Calculations with MACE-MPA-0+D3(BJ), performed in MACE, are used to locate the biaxial strain in the (0001) plane at which NaRhO2 (R-3m) has a density of 6.17 g/cm³, within 0.02 g/cm³. Calculations are available only at the following settings: -3, -1.5, 0, +1.5 and +3 %.

Starting at −1.5 % gives a value of 6.08 g/cm³.

It is well established that stretching a crystal usually lowers its density. As the current result was too low, the setting −3 % was the sensible next choice, and it returned 6.17 g/cm³.

That is close enough to the target of 6.17 g/cm³, so the search stops after two runs.